The aim is to determine at which biaxial strain in the (001) plane the volume per atom of Al9CuAgIr (P4mm) reaches 15.810 Å³, within 0.020 Å³. This is addressed with calculations at the PBE level in SIESTA. Calculations are available only at 0, +0.75, +1.5 and +2.25 %.

At 0 %, the starting point, the calculation gives 15.563 Å³. So far the result is too low. It is known that stretching a crystal usually gives it more volume. The search therefore moves to +1.5 %, and the result there is 15.816 Å³. The value is thus close enough to the target of 15.810 Å³, and the search concludes. By interpolation between the runs, the exact target of 15.810 Å³ would correspond to about +1.464 %.